The aim is to find the strain along [001] under uniaxial stress at which the transverse strain of Ga2In2SbAs2P (Pmm2) reaches −0.535 %, within 0.050 %. This is determined by a series of PET-OMat-S calculations in UPET. Within this study, a crystal can be evaluated at -1.6, -0.8, +0.8 and +1.6 % only.

The search begins at +0.8 %, where the result is −0.264 %. The result up to this point is too high. Given that a crystal that is stretched in one direction usually shrinks across it, the setting +1.6 % is examined next. It gives −0.527 %. This agrees with the target of −0.535 % within the tolerance, and the search ends after two runs.